This search determined the biaxial strain in the (111) plane at which the mean nearest-neighbour distance of KF (rock salt) equalled 2.7238 Å within 0.0020 Å, using MACE-MPA-0 in MACE. At no setting other than 0, +1.2, +2.4 and +3.6 % was a run possible.

A first calculation at 0 % yielded 2.7117 Å.

+1.2 % was tried next and gave 2.7246 Å. It had been chosen because the value was too low and because stretching a crystal usually moves its atoms apart.

This lay within the tolerance, and no further settings were tried.

Interpolating between the runs, exactly 2.7238 Å would have been reached at about +1.13 %.